# Determination of the pressure at which HgSe (rock salt) reaches a target change in volume per atom

The question is at which pressure the change in volume per atom of HgSe (rock salt) equals -6.0 %, to within 0.2 %. It is answered by PBEsol calculations carried out in SIESTA. Runs are available only at the following settings: 1.5, 3, 4.5 and 6 GPa.

First run: setting 3 GPa, result -3.3 %.

Result too high. To establish the direction, the next run is at 6 GPa: -6.0 %. The search is terminated: the tolerance is satisfied after two runs.